**Biaxial strain in the (110) plane as a handle on the in-plane stress of YInF6 (P4/mmm)**

Let's find, for YInF6 (P4/mmm), the biaxial strain in the (110) plane at which the in-plane stress is 1.8 GPa, allowing 0.2 GPa either way. The calculations are done with PBEsol in the unnamed plane-wave code. Our options for the calculation are -1.5, -0.75, +0.75 and +1.5 %. Any answer has to be one of these.

Our first run is at +0.75 %, and it returns 0.9 GPa. So far the result is too low. We know that more stretching needs more tensile stress. That points us to +1.5 %, which comes out at 1.8 GPa. Close enough to 1.8 GPa, and the search ends after two runs.